## Finding the pressure that gives Sr2HfTiO6 (P4/mmm) a chosen band gap

The target is a band gap of 2.633 eV for Sr2HfTiO6 (P4/mmm), within 0.010 eV, and the variable to adjust is the pressure. Each run was a calculation with PBE in GPAW. Because the available runs cover just 0, 5, 10, 15 and 20 GPa, the question can only be answered to the resolution of these settings.

The first run, at 0 GPa, gives 2.435 eV. The first run used the setting at one end of the available range, and the value it gave was too low. This meant that only the settings on one side of it were left to try, so the next run used 5 GPa, which gave 2.508 eV. A linear estimate based on the last two runs gives about 13.6 GPa. The nearest available setting is 15 GPa, and there the result is 2.627 eV. As this falls within the tolerance, no further runs were needed.